We search among 13 crystals of space group Immm for one with a formation energy of -2.06 eV/atom. A difference of 0.07 eV/atom is allowed. Each candidate is calculated in turn with r2SCAN in the unnamed plane-wave code. Below is the mean nearest-neighbour distance of each candidate, as found in earlier calculations.

```
candidate,mean nearest-neighbour distance (Å)
Mg2NiO3,2.09
Y2Sc3N5,2.29
Hf2GeSnO8,1.97
SrZn2O3,2.10
KAg2Cl3,2.76
Mg2VO3,2.09
Sr2NiTeO6,2.06
WSi3O8,1.80
Y2Ni2Ge,2.64
MgZn3F8,2.00
ZrTiGe2O8,1.92
Zr4GeO10,2.14
Zr4HfSe10,2.84
```

For crystals of space group Immm, earlier results link mean nearest-neighbour distance and formation energy. Where the mean nearest-neighbour distance is larger, the formation energy is mostly higher too. This helps us pick candidates.

1. We begin with Mg2NiO3 and obtain -2.38 eV/atom.
2. Too low. We need a larger mean nearest-neighbour distance, so we take Y2Sc3N5 (2.29 Å). It gives -2.05 eV/atom.

It is within the tolerance, so the search ends with this crystal.